Which of 13 films with (11-20) faces has an ionisation energy of 5.94 eV, within 0.10 eV? Each candidate is calculated in turn. The calculations use HSEsol in VASP. The crystal structures were relaxed beforehand with PBEsol.

The band gap of every candidate is known from earlier calculations. It is listed below.

\begin{tabular}{lrrr}
\hline
candidate & crystal structure & film & band gap (eV) \\
\hline
AlGaPN(11-20) & P3m1 & 5.2 Å & 2.032 \\
MgHgTeSe(11-20) & P3m1 & 4.4 Å & 2.868 \\
YCuSO(11-20) & R3m & 9.5 Å & 2.700 \\
Mg3P2(11-20) & P-3m1 & 12.4 Å & 1.586 \\
Ga3SbAsP(11-20) & P3m1 & 4.1 Å & 2.087 \\
CdPbTeSe(11-20) & P3m1 & 4.6 Å & 2.505 \\
ScZnAlO4(11-20) & R3m & 4.9 Å & 4.043 \\
Si3Sn(11-20) & R3m & 8.1 Å, H-capped & 1.716 \\
Al2CO(11-20) & P-6m2 & 6.9 Å & 3.271 \\
ScInN2(11-20) & P3m1 & 7.1 Å & 2.333 \\
YAlN2(11-20) & P3m1 & 6.9 Å & 2.581 \\
Zn3SeS2(11-20) & R3m & 7.7 Å & 3.537 \\
Ba2SO(11-20) & R-3m & 6.2 Å & 2.466 \\
\hline
\end{tabular}

Earlier results for films with (11-20) faces show a trend. Those with a larger band gap mostly have a higher ionisation energy. This guides the choice. The rule applies only to films with (11-20) faces.

The first candidate is ScZnAlO4(11-20). Its ionisation energy comes out at 7.04 eV. That is too high. The next candidate has a smaller band gap. It is Al2CO(11-20), with a band gap of 3.271 eV. It gives 5.90 eV. That is the crystal looked for. No further candidates are needed.